Let's find which biaxial strain in the (0001) plane brings the mean nearest-neighbour distance of ZnSiN2 (P3m1) to 1.7655 Å, within 0.0010 Å. The calculations use PBEsol+U in VASP. The set of possible runs is limited to -2, -1, 0, +1 and +2 %.

Our first setting is 0 %, and it gives 1.7720 Å. The current value is too high. It is known that stretching a crystal usually moves its atoms apart. Following that, the next setting is -1 %, with a result of 1.7651 Å.

Since this is within the tolerance of the target value, there is no need for another run. An interpolation between the runs puts an exact 1.7655 Å at roughly -0.94 %.